## Setting biaxial strain in the (001) plane to reach a given volume per atom in Fe2Co3Ni3 (P4mm)

Fe2Co3Ni3 (P4mm): vary biaxial strain in the (001) plane until the volume per atom is 10.95 Å³ (tolerance 0.03 Å³). Calculated with MACE-MPA-0 using MACE 0.3.16. Runs are available only at -3, -1.5, 0, +1.5 and +3 %.

At 0 %: 11.25 Å³. The result is too high, and stretching a crystal usually gives it more volume. That points to -1.5 %, which was run next and gives 11.10 Å³.

From a linear fit to the last two runs, target near -3.0 %. Closest setting -3 % gives 10.95 Å³. That meets the tolerance. No further runs needed.